Which of 9 crystals of space group P3m1 that contain antimony has a band gap of 0.613 eV, within 0.020 eV? To answer this, the band gap was calculated one candidate at a time using SCAN in VASP.

The formation energy of each candidate is already known from earlier calculations and is listed in the table below.

| candidate | formation energy (eV/atom) |
|---|---|
| Pb2SbI | -0.2842 |
| Ca2SbI | -1.4301 |
| GaInSb2 | -0.1323 |
| GaInSbP | -0.2335 |
| GaAlSb2 | -0.1683 |
| GaInSbAs | -0.2329 |
| GaInSbN | 0.0786 |
| Sn2SbI | -0.1104 |
| ScGaSb2 | -0.2619 |

Earlier results for crystals of space group P3m1 that contain antimony show that those with a higher formation energy mostly have a smaller band gap, and this trend was used to guide the choice of candidates. I started with GaInSbAs, and its band gap comes out as 0.000 eV. As this is too low, a crystal with a lower formation energy was needed, so ScGaSb2 (formation energy of -0.2619 eV/atom) came next and gave 0.624 eV. As this falls within the allowed deviation from 0.613 eV, this crystal is the one that was sought, and the search stopped here.